## Search among crystals of space group R-3m for a specified effective electron mass

The aim is to identify, among 8 crystals of space group R-3m, one whose effective electron mass equals 0.486 mₑ within 0.020 mₑ. Each candidate is calculated separately in VASP 6.6.1 using vdW-DF-cx.

Previous calculations give the following values of the band gap for the candidates.

```
candidate  band gap (eV)
Hf5SiN8             1.03
ScAuO2              1.81
ZrNCl               1.76
KN3                 4.32
InCuO2              0.37
CuRhO2              0.71
LiSbTe2             0.71
Li2HCl              4.11
```

Earlier results for crystals of space group R-3m show that those with a larger band gap mostly have a larger effective electron mass. This trend guides the choice of the next candidate.

The first candidate is ZrNCl, whose effective electron mass comes out as 0.859 mₑ.

That is too high, so the next candidate has a smaller band gap: InCuO2, at 0.37 eV. It gives 0.480 mₑ.

This is close enough to the target of 0.486 mₑ, and the search concludes with this crystal after two runs.